# Search for a given mean nearest-neighbour distance among crystals that contain indium

The target is a mean nearest-neighbour distance of 1.9857 Å, within 0.0300 Å, among 12 crystals that contain indium. Each candidate is calculated in turn with PW91, using SIESTA 5.4.2.

Each candidate's mean atomic mass, known beforehand, is given in the following table.

| candidate | structure | mean atomic mass (u) |
|---|---|---|
| Al2InP3 | P3m1 | 43.6 |
| Ba3In2Cl2O5 | I4/mmm | 66.0 |
| InNi2 | P6_3/mmc | 77.4 |
| InAlN2 | P3m1 | 42.5 |
| GaInAg2S4 | Ama2 | 66.1 |
| Al2In3BN6 | P31m | 41.1 |
| Sc4AlInOs2 | Pmmm | 87.8 |
| Sc4AlInRu2 | Pmmm | 65.5 |
| GaInO3 | P6_3/mmc | 46.5 |
| AlGaInSb3 | P3m1 | 96.1 |
| InBP2 | R3m | 46.9 |
| Li2InNi | F-43m | 46.8 |

For crystals that contain indium, earlier results show that the mean nearest-neighbour distance is mostly larger where the mean atomic mass is higher. This rule guides which candidate comes next.

The search opens with Ba3In2Cl2O5, whose mean nearest-neighbour distance comes out as 2.4794 Å. With the result too high, Al2In3BN6 is chosen for its lower mean atomic mass of 41.1 u. It returns 1.8389 Å. Joining the two latest results by a straight line points to a mean atomic mass of roughly 46.8 u. Li2InNi, with 46.8 u, is nearest among those left and yields 2.6916 Å. On a straight line through the previous two results, the target falls at a mean atomic mass of about 42.1 u. Next is InAlN2 (42.5 u), giving 1.9764 Å. Here the crystal that was looked for is found, and no further candidates are needed.